Which of these 15 crystals that contain hydrogen reaches a density of 5.862 g/cm³, within 0.200 g/cm³? We find out by running r2SCAN in the unnamed plane-wave code on one candidate after another. We start from the known mean atomic mass of each candidate:

| candidate | structure | mean atomic mass (u) |
|---|---|---|
| Na3LiH8Cl4O4 | C2/m | 14.5 |
| CaHgH3 | R3c | 48.7 |
| CsPH2O4 | P2_1 | 28.7 |
| AlGePbH | P3m1 | 77.0 |
| CsH | rock salt | 67.0 |
| ZrH | P4_2/mmc | 46.1 |
| KH | rock salt | 20.1 |
| KErZnH6 | P3m1 | 30.9 |
| VH2 | fluorite | 17.7 |
| Na3LiH4 | Pm-3m | 10.0 |
| Cd2H3F | Pn-3m | 41.1 |
| ZnPb2H6 | I4/mmm | 54.0 |
| NaH2N | Fddd | 9.8 |
| Na2H3 | R-3c | 9.8 |
| Sr2Al3Ge3PbH3 | R3 | 57.0 |

Earlier results for crystals that contain hydrogen show that those with a higher mean atomic mass mostly have a higher density. We use this to guide the choice. Starting with ZnPb2H6, we get 7.763 g/cm³. Since the result is above the target, we pick KErZnH6, with a lower mean atomic mass of 30.9 u. Result: 4.959 g/cm³. By a linear estimate, the target should sit at a mean atomic mass near 38.3 u. So we try Cd2H3F, whose mean atomic mass of 41.1 u is closest, and obtain 5.850 g/cm³. This is the crystal we were looking for, found after three runs.